## Matching a required band gap within crystals of space group I-4m2

The band gap of 10 crystals of space group I-4m2 is calculated one candidate at a time, with LDA in GPAW 26.7.0, until one reaches 3.163 eV within 0.100 eV. Structures were relaxed beforehand with PBEsol.

The following table gives the known mean atomic mass of each candidate.

| candidate | mean atomic mass (u) |
|---|---|
| Ga2InP3 | 57.86 |
| Ge3SnPb2 | 125.17 |
| Si5Sn | 43.19 |
| ScTaSi2O8 | 34.17 |
| MgHg2S3 | 86.94 |
| MgCd2S3 | 57.55 |
| Ga3Sb2N | 77.78 |
| ZrSiO4 | 30.55 |
| MgZn2S3 | 41.87 |
| KLiMgTe2 | 65.11 |

Within crystals of space group I-4m2, earlier results show mean atomic mass and band gap mostly moving in opposite directions, a higher mean atomic mass with a smaller band gap. This guides the search.

1. The search starts with MgZn2S3, which gives 2.282 eV.
2. The value falls short of the target, so the next candidate has a lower mean atomic mass. ZrSiO4, at 30.55 u, gives 3.115 eV.

That is close enough to the target, and this crystal is the one looked for.